The question considered here is the biaxial strain in the (0001) plane at which MoSe2 (P6_3/mmc) attains a band gap of 0.82 eV, with a tolerance of 0.01 eV. Calculations with PBE, carried out in Elk 10.4.9, are used to answer it. Structural relaxation had been performed separately, with PBE+D3(BJ), before the values reported here were computed. Calculations are available only at -3, -2, -1 and 0 %.

The first run, at 0 %, gives 0.73 eV. A value that is too low at the very edge of the range leaves only one direction open. Accordingly, −1 % is tried next, with a result of 0.76 eV. On a linear estimate from the last two points, the target would be met at about −3.0 %. A run at −3 %, the nearest setting available, gives 0.82 eV. This is within the tolerance of the target, and the search ends here.